My goal was to find, among 10 crystals that contain lithium, one whose effective hole mass comes to 0.37 mₑ within 0.03 mₑ. I ran PBEsol calculations in VASP for one candidate at a time. I already had the band gap of every candidate from previous calculations, listed below.

<table>
<tr><th>candidate</th><th>structure</th><th>band gap (eV)</th></tr>
<tr><td>KLi3Br4</td><td>Pm-3m</td><td>4.112</td></tr>
<tr><td>Li3Sb</td><td>Fm-3m</td><td>0.715</td></tr>
<tr><td>NaLiH2</td><td>P4/mmm</td><td>3.503</td></tr>
<tr><td>Li5AsO</td><td>F-43m</td><td>0.478</td></tr>
<tr><td>LiGaC</td><td>P6_3/mmc</td><td>1.038</td></tr>
<tr><td>LiCdAgSiSe4</td><td>I-4</td><td>1.070</td></tr>
<tr><td>LiScSe2</td><td>I4_1/amd</td><td>0.745</td></tr>
<tr><td>BaLiGaP2</td><td>I-4m2</td><td>0.351</td></tr>
<tr><td>LiNb2HO6</td><td>R3</td><td>2.978</td></tr>
<tr><td>Na3LiBr4</td><td>Pm-3m</td><td>4.191</td></tr>
</table>

For crystals that contain lithium, previous results suggest that a larger band gap tends to mean a larger effective hole mass, and I picked candidates accordingly.

For KLi3Br4, my first calculation, I got 0.93 mₑ.

The result exceeded the target, and a candidate with a smaller band gap was chosen, LiNb2HO6 at 2.978 eV. This gave 1.71 mₑ.

LiNb2HO6 went the wrong way, contrary to what I expected from its band gap. So band gap is only part of the picture, and I continued. To bring the value down toward the target, a smaller band gap was tried: BaLiGaP2, at 0.351 eV, which gave 0.26 mₑ.

A straight line through the last two results puts the target at a band gap of about 0.550 eV. Of the crystals left, Li5AsO comes nearest (0.478 eV), and it gave 0.22 mₑ.

This didn't follow the rule: Li5AsO took me further from the target. Evidently band gap doesn't decide everything, so I continued. As the last result was too low, the search moved to a larger band gap and took LiGaC (1.038 eV), giving 0.35 mₑ.

So this is the crystal I was looking for, and I stopped after five runs.